For SiPb2Se4 (P2_1/c), the biaxial strain in the (001) plane is sought at which the minimum direct gap equals 1.43 eV within a tolerance of 0.02 eV. The calculations use PBEsol in GPAW 26.7.0. At settings other than -1.5, -0.75, 0, +0.75 and +1.5 %, no runs could be done.

A first run is made at +0.75 %. It gives 1.50 eV. The result exceeds the target, and one run alone does not show which way the setting should change. A second run at −0.75 % gives 1.35 eV. Drawing a straight line through the two most recent results gives an estimate of about +0.05 %. At the nearest available setting, 0 %, the value is 1.43 eV. This result is close enough to the target of 1.43 eV, so the search stops here, after three runs in total.

The runs are summarized below in the order in which they were performed.

```
strain (%)  minimum direct gap (eV)
0.75                           1.50
−0.75                          1.35
0                              1.43
```